# The maximum zone-centre phonon frequency without LO shift across crystals of three elements and how to locate a target value

Among 11 crystals of three elements, we look for a maximum zone-centre phonon frequency without LO shift of 171.81 cm⁻¹, within 20.00 cm⁻¹. The maximum zone-centre phonon frequency without LO shift of each candidate is calculated in turn, with PBEsol in VASP. Earlier calculations provide the bulk modulus for all candidates, listed here.

| candidate | bulk modulus (GPa) |
|---|---|
| LaLuSe3 (Pnma) | 60.22 |
| Al4P3N (Amm2) | 97.60 |
| MgZnO2 (Pmm2) | 132.74 |
| LuYO3 (R32) | 154.00 |
| HfIn3N4 (Pm-3m) | 181.99 |
| FeCo2Si6 (P-3m1) | 193.40 |
| NiIrSi2 (Pmm2) | 221.08 |
| NaSbTe2 (R-3m) | 31.19 |
| SrZn2P2 (P-3m1) | 70.92 |
| Zn4SeS3 (P-43m) | 75.38 |
| PdMoSi2 (P4/mmm) | 199.38 |

Among crystals of three elements, a higher bulk modulus has mostly gone with a higher maximum zone-centre phonon frequency without LO shift in earlier results. This tells us where to look first.

The first candidate is HfIn3N4, and its maximum zone-centre phonon frequency without LO shift comes out as 470.60 cm⁻¹. Too high. We therefore choose LaLuSe3, with a lower bulk modulus of 60.22 GPa, and obtain 206.32 cm⁻¹. Fitting a straight line through the last two points, we aim for a bulk modulus of about 44.32 GPa. That leads us to NaSbTe2 (31.19 GPa), which gives 164.28 cm⁻¹. This crystal is the one we were looking for, since its result lies within the tolerance of the target.